Target: a volume per atom of 12.61 Å³ ± 0.05 Å³ for IrMoO6 (P4/mmm). The setting varied is pressure, and each run is a PBE calculation in CP2K. The available settings are limited to 0, 5, 10 and 20 GPa.

A first calculation at 0 GPa returns 13.65 Å³.

The value so far is too high. Since pressure lowers the volume per atom, the next run used 10 GPa, which gave 13.06 Å³.

From a linear estimate the target should lie at roughly 17.6 GPa. The run is made at 20 GPa, the closest available setting, and returns 12.60 Å³.

This meets the target within the tolerance, and the search finished after three runs.

Below is a complete list of the runs described in this section, in chronological order.

```
pressure (GPa)  volume per atom (Å³)
0                              13.65
10                             13.06
20                             12.60
```